For Li2O (Pnma), we want to find the thickness of a film with (001) faces at which the minimum direct gap comes to 6.834 eV, within 0.020 eV. We answer this with calculations using GLLB-SC in GPAW. Before these calculations, the crystal structures had been relaxed with HSE06. Only the following settings are open to us for calculations: 5.8, 8.7, 11.7 and 14.6 Å. Any answer must come from one of these.

The first run, at 14.6 Å, gives 7.246 eV. With 8.7 Å, the next run gives 7.114 eV. We chose this setting because the first run, made at one end of the range, gave a value that was too high, which leaves only the settings on one side.

We moved in the right direction, but not far enough. So we go on to 5.8 Å and get 6.820 eV. This is close enough to the target of 6.834 eV, so the search ends after three runs.